The task: find among 8 films with (11-20) faces one whose surface energy is 1.612 J/m², within 0.070 J/m². I worked through the candidates one at a time with r2SCAN in VASP 6.6.1.

I started from earlier calculations, which provide the mean nearest-neighbour distance of every candidate, as listed below.

| candidate | crystal structure | film | mean nearest-neighbour distance (Å) |
|---|---|---|---|
| GaAlN2(11-20) | P3m1 | 4.7 Å | 1.8421 |
| AlInAsP(11-20) | P3m1 | 4.1 Å | 2.3731 |
| ScGaN2(11-20) | P3m1 | 6.7 Å | 1.9329 |
| GaAs(11-20) | wurtzite | 6.1 Å | 2.4324 |
| HfSiC2(11-20) | R3m | 8.3 Å | 1.9272 |
| AlIn2P2N(11-20) | P3m1 | 7.7 Å | 2.2284 |
| Zr2CS(11-20) | P6_3/mmc | 6.8 Å | 2.3211 |
| AlGa2As3(11-20) | P3m1 | 6.0 Å | 2.4384 |

For films with (11-20) faces, earlier results show a clear tendency: a larger mean nearest-neighbour distance mostly comes with a lower surface energy. I let this guide the choice.

I started with AlInAsP(11-20), which gives 0.598 J/m². Falling short of the target, I turned to a crystal with a smaller mean nearest-neighbour distance, ScGaN2(11-20) at 1.9329 Å. It gives 1.489 J/m². By a straight line through the last two points, the target should lie at a mean nearest-neighbour distance near 1.8721 Å. I chose GaAlN2(11-20) (1.8421 Å) and got 2.318 J/m². Fitting a straight line to the last two results suggests a mean nearest-neighbour distance of about 1.9194 Å. The nearest remaining candidate, HfSiC2(11-20) with 1.9272 Å, gives 1.641 J/m². So this is the crystal the search was meant to find.